We want the biaxial strain in the (111) plane at which HgPt3 (Cu3Au type) has a volume per atom of 16.413 Å³, to within 0.010 Å³. The runs below use r2SCAN in VASP. Keep in mind that the calculations are available at -0.8, 0, +0.8 and +1.6 % and at no other settings.

At 0 %, the result is 16.481 Å³. The current value is too high, and stretching a crystal usually gives it more volume. This points to -0.8 % as the next setting. The run gives 16.412 Å³. This is acceptably close to the target of 16.413 Å³, so the search is complete.